# Tuning the volume per atom of MoO3 (Cmcm) by strain along [010] under uniaxial stress

We determine the strain along [010] under uniaxial stress at which the volume per atom of MoO3 (Cmcm) reaches 12.61 Å³, within 0.01 Å³, using rev-vdW-DF2 calculations in VASP 6.6.1. Calculations are available only at -1, -0.5, 0, +0.5 and +1 %.

The calculation at +0.5 %, the starting point, gives 12.78 Å³.
The value so far is too high. Since stretching a crystal usually gives it more volume, the next run used −0.5 %, which gave 12.67 Å³.
A straight line through the two most recent points meets the target near −1.05 %. The run at −1 %, the nearest possible setting, yields 12.61 Å³.
This result lies within the tolerance, which ends the search after three runs.